**Looking for the right Drude plasma energy among crystals of space group P-6m2**

Which of these 10 crystals of space group P-6m2 has a Drude plasma energy of 4.664 eV, within 0.100 eV? We find out by calculating Drude plasma energy for one candidate after another with r2SCAN in VASP. The table below collects the Fermi velocity of the candidates, as found in earlier calculations.

```
candidate  mean Fermi velocity (×10⁵ m/s)
HfWC2                               7.372
ZrWC2                               3.064
HfTaCu2                             3.032
InCuAg2                            11.121
Ag2AuSn                            12.071
TaNbGe2                             3.883
TiTaCu2                             2.827
Cu2AgSn                             9.890
AgPd2Sn                             7.071
ZrWGe2                              3.897
```

Here's a helpful pattern: among crystals of space group P-6m2, the Fermi velocity and the Drude plasma energy tend to rise together. A higher Fermi velocity mostly means a higher Drude plasma energy.

We begin with AgPd2Sn and get a Drude plasma energy of 5.769 eV.

Too high. Next is ZrWGe2, whose Fermi velocity is lower at 3.897 ×10⁵ m/s, and it gives 4.630 eV.

That matches the target of 4.664 eV within the tolerance, so this crystal is the one we wanted.